### Tuning CaSO4 (F-43m) to a set density through the pressure

Question: at which pressure does the density of CaSO4 (F-43m) reach 1.57 g/cm³, within 0.01 g/cm³? Calculations with PBEsol in GPAW 26.7.0 answer it. Runs are available only at 0, 1, 2 and 3 GPa.

Starting at 0 GPa gives 1.49 g/cm³. Current value: too low. It is known that pressure raises the density. That points to 2 GPa, which gives 1.54 g/cm³. A straight line through the last two runs reaches the target at about 3.2 GPa. The nearest setting available is 3 GPa. It gives 1.57 g/cm³. This meets the target of 1.57 g/cm³. No further runs.